# Searching crystals that contain tellurium for a given effective electron mass

Which of these 10 crystals that contain tellurium has an effective electron mass of 0.09 mₑ, within 0.01 mₑ? We find out by calculating effective electron mass for one candidate after another with PBEsol in VASP.

Here is the minimum direct gap of each candidate, from earlier calculations:

| candidate | minimum direct gap (eV) |
|---|---|
| Mg6WTeO12 (R-3) | 3.47 |
| MgCd2HgTe4 (Pm) | 0.61 |
| Zn2Pb2Te2SeS (P3m1) | 1.27 |
| MgTe3 (P-42_1m) | 0.58 |
| Mg4Te3Se (R3m) | 1.88 |
| Mg2TeS (R3m) | 1.38 |
| MgZn4CdTe6 (C2) | 1.23 |
| Ca5Te4O (I4/mmm) | 1.05 |
| CaMgTe2 (P3m1) | 2.29 |
| Zn4Te2SeS (R3m) | 0.38 |

Here's a helpful pattern: among crystals that contain tellurium, the minimum direct gap and the effective electron mass tend to rise together. A larger minimum direct gap mostly means a larger effective electron mass.

We begin with MgTe3 and get an effective electron mass of 0.15 mₑ.

Since the result is above the target, we pick Zn4Te2SeS with its smaller minimum direct gap of 0.38 eV. That gives 0.09 mₑ.

That's within the tolerance of the target, so we have found our crystal.